We go through 11 crystals of space group P4/mmm one at a time, computing the Debye temperature with MACE-MPA-0 in MACE, until one lands within 10 K of 193 K. Earlier calculations give the mean nearest-neighbour distance for each candidate, listed in the table below.

| candidate | mean nearest-neighbour distance (Å) |
|---|---|
| CsLiNb2O6 | 2.20 |
| TaNbMo6 | 2.77 |
| TaAlPt2 | 2.68 |
| MnFe5Co4 | 2.47 |
| HfAl2GeO6 | 1.98 |
| PtRuW6 | 2.78 |
| Al4CuIr | 2.54 |
| Al2CoPt | 2.59 |
| TiTaRu2 | 2.68 |
| GaCuTeSe | 2.72 |
| SrAl2PbO6 | 2.07 |

Earlier results for crystals of space group P4/mmm show that those with a larger mean nearest-neighbour distance mostly have a lower Debye temperature. This guides the choice of candidates. We start with CsLiNb2O6 and get 575 K. Since the value is too high, we try PtRuW6, which has a larger mean nearest-neighbour distance (2.78 Å). Result: 197 K. That settles it. This crystal is the one sought, found after two runs.